## On the biaxial strain in the (0001) plane required for a specified maximum zone-centre phonon frequency without LO shift in BP (wurtzite)

For BP (wurtzite), the biaxial strain in the (0001) plane is to be found at which the maximum zone-centre phonon frequency without LO shift equals 786.8 cm⁻¹ within 2.0 cm⁻¹. To this end, a series of calculations is performed in UPET with PET-OMat-S. Runs were possible at -1, -0.5, 0, +0.5 and +1 % only, and the discussion below is confined to these settings.

At 0 %, the initial calculation yields a value of 799.3 cm⁻¹. The result is too high. Since one run alone does not indicate the direction in which to proceed, a further calculation follows at −0.5 %, which yields 807.9 cm⁻¹.

A linear estimate based on the last two runs places the target near +0.73 %. The closest setting that can be used is +0.5 %, and there the result is 790.7 cm⁻¹. The last step moved the value in the right direction but not far enough. The next calculation is therefore made further on, at +1 %, and gives 782.2 cm⁻¹. Although the target of 786.8 cm⁻¹ falls between the results obtained for +0.5 % and +1 %, which are neighbouring settings, neither result lies within the tolerance. Of the two, +0.5 % comes closest, giving 790.7 cm⁻¹. A straight line drawn between the two results would meet the target at roughly +0.73 %.